Screening crystals that contain scandium for a target band gap

Here we search for a band gap of 4.62 eV, within 0.10 eV, among 12 crystals that contain scandium. Candidates are calculated one at a time with PBEsol in VASP 6.6.1.

The table below lists the mean nearest-neighbour distance for each candidate, taken from earlier calculations.

| candidate | structure | mean nearest-neighbour distance (Å) |
|---|---|---|
| YScGa2N4 | P3m1 | 2.01 |
| ScAl2N3 | Cmc2_1 | 1.92 |
| ScTaSn2O6 | Pmm2 | 2.03 |
| Sc2AgAsSe2 | I-4m2 | 2.58 |
| Sc2InB2N5 | R-3m | 2.06 |
| ScAlSiO | R-3m | 2.11 |
| La2Y2ScAl3O12 | P-4 | 1.99 |
| ScCuTeS | Pmm2 | 2.44 |
| ScGaCuC2 | P-4m2 | 2.19 |
| NaScZr2O6 | Pmm2 | 2.06 |
| ScNiPt4 | Cmmm | 2.58 |
| ScPO4 | I4_1/amd | 1.65 |

Among crystals that contain scandium, earlier results show the band gap mostly falling as the mean nearest-neighbour distance rises: a larger mean nearest-neighbour distance usually means a smaller band gap. This guides the search.

The first candidate is ScAl2N3, and its band gap comes out as 2.82 eV.

The result is below the target. We therefore pick a crystal with a smaller mean nearest-neighbour distance, ScPO4 (1.65 Å), and get 4.68 eV.

This is within the tolerance, so this crystal is the one we were looking for.